This search looks for the volume per atom at which the pressure of TiC (rock salt) hits -18 GPa to within 1 GPa, using HSE06 as implemented in the unnamed plane-wave code. Runs are possible only at 9.752, 10.168, 10.361 and 10.767 Å³.

A first calculation at 10.168 Å³ yields -5 GPa. The current result is too high. It helps to recall that a smaller volume means a higher pressure. Following that, we moved to 10.361 Å³, with a result of -10 GPa. A linear estimate from the last two runs points to about 10.67 Å³. We run at the closest available setting, 10.767 Å³, and get -18 GPa. This is within the tolerance, and the search is complete after three runs.